## Finding the biaxial strain in the (001) plane that gives CoRu5Sn6 (C2/m) the density of states near the Fermi level I want

The question is at which biaxial strain in the (001) plane the density of states near the Fermi level of CoRu5Sn6 (C2/m) reaches 1.024 states/eV per atom, within 0.008 states/eV per atom, and LDA calculations in VASP 6.6.1 are used to find it. These calculations start from structures that had already been relaxed with PBEsol. The calculations can only be done at -2.4, -1.2, 0 and +2.4 %, not at values in between.

Starting at 0 %, the calculation yields 1.166 states/eV per atom. The result lies above the target, and a second run at -1.2 % is needed to see which way the value moves. It comes out at 1.106 states/eV per atom. Drawing a straight line through the two most recent points puts the target near -2.8 %, so the next run is at -2.4 %, the closest setting available, and it yields 1.025 states/eV per atom. This is close enough to the target of 1.024 states/eV per atom, and the search ends after three runs.

For reference, here are all the runs described above, in the order I made them:

```
strain (%)	DOS within 0.4 eV of the Fermi level (states/eV per atom)
0	1.166
-1.2	1.106
-2.4	1.025
```